The volume per atom of Cu3TeS3Cl (R3m) was to be brought to 24.05 Å³, within 0.30 Å³, by choosing the share of Cu replaced by Ag. Each run used PBE in GPAW 26.7.0. Runs were possible only at 0, 33.3, 66.7 and 100 %.

The search started at 100 %, which gave 25.79 Å³. Since the opening run sat at the edge of the available settings and came out too high, only one direction was left to search. 66.7 % followed and returned 23.93 Å³. The result fell inside the tolerance, so no further runs were made. The search took two runs. Interpolating between runs, exactly 24.05 Å³ would have been reached at about 68.8 %.